**Search over biaxial strain in the (0001) plane for a chosen volume per atom of Y2C (R-3m)**

This search determined the biaxial strain in the (0001) plane at which the volume per atom of Y2C (R-3m) equalled 22.258 Å³ within 0.070 Å³, using r2SCAN in the unnamed plane-wave code. Only the settings -3, -2, -1 and 0 % were open to calculation.

At 0 %, the starting point, the result was 23.160 Å³. −2 % was tried next and gave 22.416 Å³. It had been chosen because the value was too high and because stretching a crystal usually gives it more volume. The change was in the right direction but too small. A run further along, at −3 %, gave 22.044 Å³. The results for the neighbouring settings −3 % and −2 % lay on either side of 22.258 Å³, and both were outside the tolerance. The closest was 22.416 Å³, obtained with −2 %. Interpolating linearly between the two results gave about −2.4 % for the target.